The task is to find the biaxial strain in the (0001) plane at which the density of Si4PbC5 (R3m) reaches 5.383 g/cm³, within 0.020 g/cm³. We answer this with PBE calculations in the unnamed code. The available settings are -3.6, -2.4, -1.2 and 0 %. Calculations at any other setting cannot be requested.

We start at 0 % and obtain 5.272 g/cm³. So far the result is too low, and stretching a crystal usually lowers its density. The search therefore moves to -2.4 %, on the side that corrects this, and obtains 5.502 g/cm³. A linear estimate based on the last two runs points to about -1.2 %. At -1.2 %, the closest setting available, we obtain 5.385 g/cm³. Since this is close enough to 5.383 g/cm³, within the tolerance, no further runs are needed. The search took three runs in total.